The task is to find the biaxial strain in the (0001) plane at which the in-plane stress of AlInSbP (R3m) reaches 2.294 GPa, within 0.300 GPa. We answer this with r2SCAN calculations in VASP. Runs can only be done at the following settings: -2, -1, +1 and +2 %.

Our starting point is −1 %, with a result of −1.372 GPa. We know that more stretching needs more tensile stress. With the current value too low, that points towards +1 %, and the run there gives 1.286 GPa. From the last two runs, a linear estimate puts the target at roughly +1.8 %. We run at +2 %, as close as we can get, and obtain 2.477 GPa. This is within the tolerance of the target, so the search stops here.